Which of 10 crystals of space group R3m has an effective electron mass of 0.156 mₑ, within 0.020 mₑ? We calculate the effective electron mass one candidate at a time with PBEsol in VASP.

The table below gives the minimum direct gap of each candidate, taken from earlier calculations.

| candidate | minimum direct gap (eV) |
|---|---|
| BaSrPI | 1.321 |
| LiAuI2 | 0.521 |
| Cd7Se2S5 | 0.544 |
| Cs3LuBr3Cl3 | 4.348 |
| ScGaAsP | 1.177 |
| ZrHf2Ge2O10 | 2.057 |
| Be3CdSe2S2 | 1.173 |
| MgCdTe2 | 1.276 |
| ScAlCdO4 | 1.751 |
| ZrGe2N4 | 0.972 |

Among crystals of space group R3m, a larger minimum direct gap has mostly gone with a larger effective electron mass in earlier results, which helped direct the search.

The search starts with LiAuI2, for which the effective electron mass is 0.090 mₑ. Since the result lies below the target, we turn to a crystal with a larger minimum direct gap, namely ZrGe2N4 (0.972 eV), which yields 0.147 mₑ. Its value matches the target of 0.156 mₑ within the tolerance, so this crystal is the one the search was looking for.